Using VASP with evGW0@PBEsol, a series of runs is made to locate the biaxial strain in the (001) plane at which the minimum direct gap of MgZnS2 (P-4m2) matches 4.278 eV to within 0.008 eV. Each structure had already been relaxed with PBEsol, and these calculations were performed on the resulting geometries. Calculations can be run only at the following settings: -0.75, 0, +0.75 and +1.5 %.

The search begins at 0 %, where the value is 4.220 eV. The value is too low. With only one point there is no indication of direction, so a second run follows at +0.75 %, giving 4.182 eV. Fitting a straight line to the last two results puts the target at roughly −1.14 %. The closest setting that can be used is −0.75 %, and it gives 4.274 eV. This is within tolerance of the target, so the search ends here.